The task is to find the biaxial strain in the (001) plane at which AlGaO3 (Cm) has a minimum direct gap of 3.639 eV, within 0.020 eV, using PBEsol calculations in Quantum ESPRESSO 7.5. Runs are possible at -4.5, -3, -1.5 and 0 %, and at no other settings.

The search opens at 0 %, with a result of 3.314 eV.

With the first run at a limit of the range and its value too low, the remaining candidates all lie on one side. Trying −3 % next gives 3.596 eV.

That was a move in the right direction, only too short. A run further on, at −4.5 %, yields 3.651 eV.

Close enough: the search is complete.